**Selecting from crystals that contain platinum by Debye temperature**

We search 12 crystals that contain platinum for a Debye temperature of 222.21 K, within 10.00 K, calculating one candidate at a time with PBEsol in VASP 6.6.1.

From earlier calculations, the volume per atom of each candidate is already known, and the values are listed below.

| candidate | volume per atom (Å³) |
|---|---|
| CuPtSb2 (P-3m1) | 19.84 |
| CaPt2 (cubic Laves) | 18.31 |
| Nb3Pt (Pm-3n) | 16.85 |
| PtBi2 (I4/mmm) | 24.34 |
| LiPt2 (cubic Laves) | 16.52 |
| Ni2Pd3PtSi3 (Amm2) | 12.98 |
| Li2PtH4 (I4/mmm) | 9.11 |
| Cs2Pd2PtS4 (Fmmm) | 26.11 |
| Co2NiPt (P4/mmm) | 11.70 |
| ZnAgPt2 (Pmmm) | 14.91 |
| PtSnO4 (P2/m) | 11.47 |
| PtS (rock salt) | 15.38 |

Among crystals that contain platinum, a larger volume per atom has mostly gone together with a lower Debye temperature in earlier results. This trend, which we apply only within crystals that contain platinum, guides our choice.

1. Nb3Pt is calculated first, and its Debye temperature is 360.06 K.
2. The result is too high, so we pick PtBi2, which has a larger volume per atom of 24.34 Å³. Its calculation gives 132.12 K.
3. On a straight line through the last two points, the target corresponds to a volume per atom of about 21.38 Å³. We therefore take CuPtSb2, whose volume per atom of 19.84 Å³ is the closest left, and obtain 222.22 K.

This is the crystal we were looking for, so the search ends here after three runs.